### Finding a crystal with a set electron affinity among films with (110) faces

Our task is to find, among 8 films with (110) faces, a crystal whose electron affinity is 3.5 eV, within 0.1 eV. Each candidate is calculated in turn with optB88-vdW, using CP2K 2026.2. The atomic positions and cell shapes come from an earlier relaxation with PBEsol.

The band gap of each candidate is known from earlier calculations and is listed below.

| candidate | crystal structure | film | band gap (eV) |
|---|---|---|---|
| SrCaS2(110) | – | 8 Å, Ca at the surface | 2.3 |
| BaSrS2(110) | – | 8 Å, Ba at the surface | 1.9 |
| InBi(110) | zinc blende | 9.5 Å | 0.2 |
| SrS(110) | – | 8 Å, Sr at the surface | 2.1 |
| LuNiSb(110) | half-Heusler | 4.4 Å | 0.1 |
| SiGe(110) | zinc blende | 11.8 Å, H-capped | 1.2 |
| ZrSnS4(110) | Imma | 5.1 Å | 1.2 |
| SrSnS2(110) | – | 8 Å, Sn at the surface | 1.0 |

To choose the next candidate, we use a trend seen in earlier results for films with (110) faces: where the band gap is larger, the electron affinity is mostly smaller. We begin with BaSrS2(110), for which the calculation gives 1.9 eV. We fall short of the target, so the next candidate is InBi(110), with a smaller band gap of 0.2 eV. Its result is 4.0 eV. Too high, then, and so the next candidate should have a larger band gap. We take SrSnS2(110) (1.0 eV) and find 4.4 eV. Contrary to the rule of thumb, SrSnS2(110) took us further from the target. The band gap is evidently not the only factor, so we carry on. Since we are above the target, we choose a crystal with a larger band gap. SiGe(110), at 1.2 eV, gives 3.5 eV. This crystal meets the requirement, which completes the search.